### Dependence of the band gap of WMo3Te2Se3S3 (Pm) on biaxial strain in the (001) plane

The aim is to find the biaxial strain in the (001) plane at which the band gap of WMo3Te2Se3S3 (Pm) reaches 0.60 eV, within 0.03 eV. This is determined with PBE+D3(BJ) calculations in VASP 6.6.1. Runs are available at 0, +1.5, +3 and +4.5 % and at no intermediate or further settings.

The first run, at +1.5 %, gives 0.42 eV. Too low a value was obtained. With only one run the direction is unknown, so a second one is done at +3 %. It gives 0.18 eV. A straight line through the last two runs reaches the target at about +0.4 %. The nearest available setting is 0 %, which gives 0.59 eV. This is sufficiently close to the target of 0.60 eV, so the search ends after three runs.